To find which of 11 crystals that contain nickel has a volume per atom of 12.00 Å³ within 0.50 Å³, candidates are calculated one at a time with rev-vdW-DF2 in CP2K.

The mean atomic mass of each candidate is already known and is listed below:

\begin{tabular}{lrr}
\hline
candidate & structure & mean atomic mass (u) \\
\hline
La2CoNi & R3m & 98.86 \\
ScNiSb & half-Heusler & 75.14 \\
NiPtO4 & C2/m & 52.96 \\
NiRu3 & Pmmm & 90.48 \\
NiPdGe2 & P2\_1/m & 77.59 \\
Ni7PtSi8 & Cm & 51.91 \\
AlNi & CsCl type & 42.84 \\
NiCuRu & Imm2 & 74.44 \\
NiTe2 & CdI2 type & 104.63 \\
CoNiPt2Si2 & R3m & 93.99 \\
NiAs2 & Pnnm & 69.51 \\
\hline
\end{tabular}

For crystals that contain nickel, earlier results suggest that the volume per atom is mostly larger where the mean atomic mass is higher. The choice of candidates follows this trend. Starting with ScNiSb, the volume per atom comes out at 19.01 Å³. The result is above the target. The next candidate, AlNi, has a lower mean atomic mass of 42.84 u and gives 11.98 Å³. That matches the target of 12.00 Å³, and the search stops with this crystal.